The search is for a crystal among 9 films that contain selenium whose ionisation energy is 6.45 eV, within 0.05 eV. Candidates are calculated one at a time with HSE06 in the unnamed plane-wave code.

Previous calculations provide the band gap for all candidates.

```
candidate,crystal structure,film,band gap (eV)
MgSn2Pb2Se5(100),Imm2,8.3 Å,1.510
ZnAl4As4Se(11-20),R3m,8.0 Å,1.959
GaCdSbSe(11-20),R3m,6.5 Å,1.525
Zn4BeTe2Se3(100),Imm2,4.0 Å,2.975
Cd2SeS(110),I-42d,4.2 Å,2.909
InHgPSe(11-20),R3m,10.5 Å,1.453
CdSn4Se5(110),I4/m,13.2 Å,0.937
Zn4CdTeSe4(010),Imm2,8.2 Å,1.934
ZnCd4Te4Se(100),I-4m2,9.0 Å,2.122
```

Previous results for films that contain selenium show band gap and ionisation energy rising mostly together, those with a larger band gap having a higher ionisation energy. This guides the selection.

1. The calculation for the first candidate, ZnCd4Te4Se(100), yields 5.80 eV.
2. This is too low, so a crystal with a larger band gap comes next: Cd2SeS(110), with a band gap of 2.909 eV. It gives 6.43 eV.

This crystal is therefore the one sought, and the search ends.